# Finding the share of Ge replaced by Si that gives Ge5SnN8 (Pm) a chosen Debye temperature

The Debye temperature of Ge5SnN8 (Pm) is to be brought to 535.8 K, within 8.0 K, by choosing the share of Ge replaced by Si. PET-OMat-S+D3(BJ) calculations in UPET are used. Calculations are available only at 40, 60, 80 and 100 %.

The first run, at 100 %, gives 691.1 K. A result that is too high at an extreme setting leaves settings on one side only. The search therefore continued with 80 %. This run gave 623.9 K. By a linear estimate, the target lies at about 54 %. The run is made at 60 %, the nearest possible setting. It yields 598.0 K. The direction was right, but the step was too short. A run at 40 % follows. The result is 537.0 K. This is close enough to the target. The search took four runs in all.